The biaxial strain in the (110) plane is sought at which MgF2 (rutile) has a mean nearest-neighbour distance of 2.010 Å within 0.001 Å. Each run is a CHGNet 0.3.0 calculation in the chgnet package. Settings other than 0, +1, +2 and +3 % are not available.

The search begins at +3 %, giving 2.030 Å.

Because stretching a crystal usually moves its atoms apart, a value that is too high calls for a move to +2 %. That setting gives 2.026 Å.

Right direction, too short a step. The next run, further on at 0 %, gives 2.010 Å.

The target 2.010 Å is met within the tolerance, which ends the search after three runs.